The question is at which pressure the density of InSn (Cmme) reaches 7.34 g/cm³, within 0.01 g/cm³. Calculations with r2SCAN in the unnamed code answer it. The available settings are limited to 0, 0.5, 1 and 1.5 GPa.

The first setting tried is 0 GPa. The calculation gives 7.18 g/cm³. The last value was too low. It is known that pressure raises the density. We therefore try 1 GPa. With this setting the result is 7.34 g/cm³. The result lies within the tolerance. The search took two runs in total.